Aim: among 15 crystals of space group C2/m that contain sulfur, find one with a mean nearest-neighbour distance of 2.4566 Å, within 0.0100 Å. Candidates are calculated one by one with PBE+D3(BJ) in GPAW.

Below, the mean atomic mass of each candidate, known in advance.

| candidate | mean atomic mass (u) |
|---|---|
| Hf3Te2Se2S2 | 112.53 |
| SnSeS | 76.58 |
| Hf2VS6 | 66.70 |
| Ga3Te2S | 82.74 |
| ZrSn2S6 | 57.89 |
| Bi4TeS5 | 112.38 |
| In2SeS | 85.17 |
| Ta2PdSe4S2 | 94.26 |
| Sn3Se2S4 | 71.37 |
| PSeS | 47.34 |
| Bi2Sb2Te3S3 | 114.05 |
| TiTaSe2S2 | 75.15 |
| Mo2Se3S | 76.81 |
| ScNbSe2S2 | 59.99 |
| Sb4Te3S3 | 96.60 |

Since a higher mean atomic mass has mostly meant a larger mean nearest-neighbour distance for crystals of space group C2/m that contain sulfur in earlier results, the next candidate is picked by its mean atomic mass.

1. First candidate: TiTaSe2S2, with a mean nearest-neighbour distance of 2.4769 Å.
2. To come down, the next choice is Hf2VS6, whose mean atomic mass of 66.70 u is lower. It gives 2.4541 Å.

This crystal is the one the search was looking for.